## Matching a wanted maximum zone-centre phonon frequency without LO shift within a set of crystals of space group Pm-3m

Using MACE with MACE-MPA-0, we calculate the maximum zone-centre phonon frequency without LO shift of 8 crystals of space group Pm-3m one at a time, until one reaches 297.6 cm⁻¹ within 10.0 cm⁻¹. We already know the mean atomic mass of each crystal, and the table gives these values.

```
candidate	mean atomic mass (u)
SnPb3S4	108.6
CdNi3C	60.1
Y3ScO	65.5
CeB6	29.3
Er3InN	126.1
CaNi3C	45.6
Ti3NiSi8	35.6
Ba4TeSe3	114.2
```

For crystals of space group Pm-3m, earlier results suggest a simple trend: the mean atomic mass and the maximum zone-centre phonon frequency without LO shift tend to move in opposite directions, so a higher mean atomic mass mostly means a lower maximum zone-centre phonon frequency without LO shift. We let this trend guide the search. Our starting candidate is Ba4TeSe3. Its maximum zone-centre phonon frequency without LO shift turns out to be 121.8 cm⁻¹. The result is below the target. We therefore choose a candidate with a lower mean atomic mass, namely SnPb3S4 at 108.6 u, and obtain 116.7 cm⁻¹. This result for SnPb3S4 lies further from the target, which the rule of thumb did not predict. So the mean atomic mass is only part of the picture, and we carry on. We are below the target, and a crystal with a lower mean atomic mass comes next: Y3ScO, at 65.5 u. Its result is 298.6 cm⁻¹. That matches the target of 297.6 cm⁻¹, so this is the crystal we wanted, and the search is complete after three runs.